At which biaxial strain in the (010) plane does the minimum direct gap of SrGa2Se4 (Cccm) come to 2.934 eV, within 0.007 eV? We answer this with calculations using HSE06@PBE in GPAW 26.7.0. We take the crystal structures as relaxed with r2SCAN and do not relax them again. We restrict the calculations to the settings -1.2, 0, +1.2 and +2.4 %, since the setup admits no others.

Starting at -1.2 %, we find 2.801 eV.

With the first setting at the edge of the range and its value too low, the search has only one direction to go. It proceeds to 0 %, which gives 2.846 eV.

Drawing a straight line through the last two results, we expect the target at about +2.3 %. The run at +2.4 %, the nearest setting, yields 2.938 eV.

The result meets the target of 2.934 eV within the tolerance, so the search stops here.